Using PBE+D3(BJ) in GPAW 26.7.0, I look for the number of layers at which In2SeS (P3m1) reaches a minimum direct gap of 0.97 eV, within 0.05 eV. The settings I can compute are limited to 1, 2, 3 and 4 layers.

My first run is at 4 layers. It gives 0.77 eV. My first run used the setting at one end of the range, and its result came out too low. That leaves only settings on one side, so I ran 3 layers next, which gives 0.97 eV. It matches the target of 0.97 eV within the tolerance. Search complete.